The density of Bi2SeO2 (I4/mmm) is to be brought to 9.609 g/cm³, within 0.005 g/cm³, by a suitable choice of strain along [100] under uniaxial stress. The calculations use PBEsol in the unnamed plane-wave code. Runs are possible at -1.5, -0.75, 0, +0.75 and +1.5 %, and not at any setting in between.

A first run is made at 0 %. It gives 9.639 g/cm³.

Here the value is too high, and stretching a crystal usually lowers its density. This points to +1.5 % as the next setting, which yields 9.586 g/cm³.

The last two results, joined by a straight line, reach the target at about +0.85 %. A run at +0.75 %, the nearest setting, gives 9.612 g/cm³.

The target, 9.609 g/cm³, is reached within the tolerance, so the search ends.